Using SevenNet-l3i5 in SevenNet 0.13.0, the Debye temperature is calculated for candidates from a set of 10 crystals of space group Cmc2_1, one after another, until one reaches 305 K within 8 K. The table below lists the volume per atom of each candidate, taken from earlier calculations.

| candidate | volume per atom (Å³) |
|---|---|
| La2SeSO2 | 20.32 |
| BaSrHgP2 | 29.06 |
| LaSbO4 | 14.04 |
| BaSrZnP2 | 27.44 |
| MoP2 | 14.92 |
| InB2N3 | 8.43 |
| Li4ZrS3O | 17.96 |
| Si2As2O | 20.14 |
| Hf3CoNiSi3 | 15.25 |
| BaSrCdP2 | 29.13 |

The choice is guided by earlier results for crystals of space group Cmc2_1, in which a larger volume per atom was mostly accompanied by a lower Debye temperature. The first calculation is made for La2SeSO2 and yields 296 K. Because the last result is too low, the search moves to a crystal with a smaller volume per atom, namely Si2As2O (20.14 Å³). The result is 305 K. This crystal meets the target of 305 K within the tolerance, and the search ends after two runs.